Finding the biaxial strain in the (001) plane that gives HfTaC2 (Cm) a chosen density

This example asks at which biaxial strain in the (001) plane the density of HfTaC2 (Cm) equals 14.013 g/cm³, to within 0.040 g/cm³. We answer it by calculations in MACE with MACE-MPA-0. Calculations are available only at the following settings: -3, -2, -1 and 0 %.

We start at 0 % and obtain 13.521 g/cm³. The value so far is too low. Since stretching a crystal usually lowers its density, the next setting should lie on the side this indicates, so we try -2 %. It gives 13.923 g/cm³. The direction was right, but the step was too small. A run further on, at -3 %, gives 14.127 g/cm³. No available setting meets the target. The neighbouring settings -3 % and -2 % give results on either side of 14.013 g/cm³, yet both fall outside the tolerance. The nearest is -2 %, with 13.923 g/cm³, and linear interpolation between the two places the target at about -2.4 %.

To summarize, the table that follows gives each run in turn, in the order in which they were made.

```
strain (%)	density (g/cm³)
0	13.521
-2	13.923
-3	14.127
```